We seek the strain along [010] under uniaxial stress at which the transverse strain of HfTi7Si8 (Pm) comes to -0.29 %, within 0.03 %. Each run is a calculation with r2SCAN in the unnamed plane-wave code. Only the settings -1, -0.5, +0.5 and +1 % can be computed.

At -0.5 %, the calculation yields 0.16 %. The current value is too high. Since a crystal that is stretched in one direction usually shrinks across it, the setting should move accordingly. The next run uses +0.5 %. Its value is -0.14 %. The last two runs define a straight line. It meets the target at roughly +1.00 %, so the next run is at +1 %. The value is -0.28 %. This lies within the tolerance. The search ends here.